We sought the share of Zr replaced by Hf at which the Young's modulus of Zr3Ti5N4 (Amm2) reached 262.7 GPa to within 3.0 GPa, using PET-OMat-S calculations in UPET. The available runs covered 0, 33.3, 66.7 and 100 % and no other settings.

Starting at 0 %, we obtained 239.8 GPa.

With the first run at one end of the range and its value too low, the remaining settings all lay on one side. We ran 33.3 % next and obtained 261.2 GPa. It was within the tolerance, so the search stopped there.